### Searching crystals of space group P1 for a wanted band gap

The question is which of 14 crystals of space group P1 has a band gap of 2.2 eV, within 0.2 eV. The band gap is calculated with HSE06@PBE in GPAW, one candidate at a time. The crystal structures had been relaxed with PBEsol before these calculations. The mean atomic mass of each candidate is already known and is listed below.

| candidate | mean atomic mass (u) |
|---|---|
| ZnHg5Te6 | 153 |
| Al2GaInSbAs3 | 73 |
| Al4In6SbAs8P | 77 |
| Mg4ZnCdO6 | 31 |
| Mg4Si3GeN8 | 23 |
| Ba3SrSn4O8 | 69 |
| BaPb2As2O8 | 64 |
| Li3AgC2O6 | 21 |
| K2H4BrCl5O2 | 27 |
| K3Ba2NaSn2O8 | 49 |
| AlBP2 | 25 |
| SiGeC2O8 | 21 |
| Na2Ga2SiGe3O12 | 31 |
| ZrHf2Sn3N8 | 65 |

The choice of candidates rests on earlier results for crystals of space group P1: those with a higher mean atomic mass mostly have a smaller band gap.

I started with ZnHg5Te6. Its band gap comes out as 0.8 eV. The value is too low, so a lower mean atomic mass is needed. Al4In6SbAs8P, at 77 u, gives 1.1 eV. That is too low, so the next candidate has a lower mean atomic mass: BaPb2As2O8, at 64 u. It gives 4.7 eV. A linear estimate through the last two results puts the mean atomic mass at about 73 u. The nearest remaining crystal, Al2GaInSbAs3 at 73 u, gives 1.3 eV. A straight line through the last two results puts the target at a mean atomic mass of about 71 u. Of those left, Ba3SrSn4O8 comes nearest (69 u), and it gives 2.3 eV. So this crystal is the one that was wanted, and no further candidates need to be checked.